The question is at which biaxial strain in the (010) plane the mean nearest-neighbour distance of GaIn4Sb4P (Cm) comes to 2.653 Å, within 0.002 Å. It is settled by PET-MAD-S 1.6+D3(BJ) calculations run in UPET. The settings open to us are limited to -2, -1, 0, +1 and +2 %.

A first calculation at 0 % yields 2.641 Å. Next run: +2 %, chosen because the value is too low and stretching a crystal usually moves its atoms apart. It gives 2.665 Å. By a straight line through the last two points, the target lies at about +1.0 %. The run at +1 %, the closest setting available, gives 2.653 Å. Close enough to 2.653 Å, and the search stops here.